A crystal among crystals that contain sulfur with the target shear modulus

Here is how I searched 11 crystals that contain sulfur for a shear modulus of 17.4 GPa, to within 0.8 GPa. Each candidate was calculated separately with PBE in Quantum ESPRESSO 7.5. For each candidate, the volume per atom is known from calculations done before:

```
candidate      structure  volume per atom (Å³)
Ca2ZrHfS6             R3                 23.87
MgZn2HgS4           P3m1                 22.51
MnS            rock salt                 16.65
Na2S        antifluorite                 23.57
Cs2S        antifluorite                 46.10
Rb2S        antifluorite                 39.57
Ba3MgS4            Pm-3m                 30.54
LuS          zinc blende                 26.20
Ca2Zn2SeS3          P3m1                 26.25
RbLiSO4             P6_3                 15.72
K2S         antifluorite                 34.25
```

Among crystals that contain sulfur, a larger volume per atom has mostly gone with a lower shear modulus in earlier results. I let that steer which candidate to try.

The first candidate was MgZn2HgS4. Its shear modulus is 22.5 GPa. The result exceeded the target, and a candidate with a larger volume per atom was chosen, Ca2Zn2SeS3 at 26.25 Å³. This gave 6.1 GPa. From a linear estimate based on the last two results, the target should be near a volume per atom of 23.67 Å³. The closest remaining candidate is Na2S, at 23.57 Å³, which gave 17.9 GPa. So this is the crystal I was looking for, and I stopped after three runs.